At which thickness of a film with (11-20) faces does the density of states near the Fermi level of VN (WC type) come to 0.792 states/eV per atom, within 0.020 states/eV per atom? We answer this with PBEsol calculations in VASP 6.6.1. The structures come from a prior relaxation with PBE. Runs are available at 4.1, 5.5, 6.9 and 8.2 Å and at no other setting.

The first run, at 8.2 Å, gives 0.655 states/eV per atom. Because the first run sits at an extreme setting and falls short of the target, every remaining candidate lies on one side of it. The next run uses 5.5 Å and yields 0.805 states/eV per atom. This is within the tolerance, so the search ends.